One at a time, candidates from 13 crystals that contain zinc are calculated with PBE in VASP 6.6.1, until one shows a volume per atom of 13.790 Å³ within 0.600 Å³. The candidates and their known mean atomic mass are as follows:

| candidate | mean atomic mass (u) |
|---|---|
| Zn4Cu (C2/m) | 65.01 |
| Zn2AsBr (R-3m) | 71.40 |
| LaZn2B (P6_222) | 70.12 |
| ZnGaHgSb2 (P2/m) | 115.84 |
| Zn6AlGa3O12 (Pm) | 37.29 |
| ZnCdHgSe3 (P3m1) | 102.55 |
| Mn3Zn2In (P4/mmm) | 68.40 |
| La2Zn2CoRh (Pnma) | 95.07 |
| Zn3CdO4 (R3m) | 46.57 |
| Zn3SeS2 (C222) | 56.54 |
| Hf2Zn (I4/mmm) | 140.79 |
| ZnPbSe2 (P3m1) | 107.63 |
| ZnAu4 (R-3m) | 170.65 |

The choice is guided by a trend seen in earlier results for crystals that contain zinc: those with a higher mean atomic mass mostly show a larger volume per atom. For the first candidate, ZnAu4, the result is 17.358 Å³. The result is above the target. The next candidate, ZnGaHgSb2, has a lower mean atomic mass of 115.84 u and gives 26.745 Å³. Contrary to the rule of thumb, ZnGaHgSb2 took the value further from the target. The mean atomic mass is evidently not the only factor, and the search goes on. Since the value is too high, the search turns to a lower mean atomic mass, choosing Zn6AlGa3O12 (37.29 u). It gives 11.440 Å³. A straight line through the last two results puts the target at a mean atomic mass of about 49.35 u. Among the crystals left, Zn3CdO4 comes nearest, at 46.57 u, and gives 13.448 Å³. This is the crystal the search was looking for, found after four runs.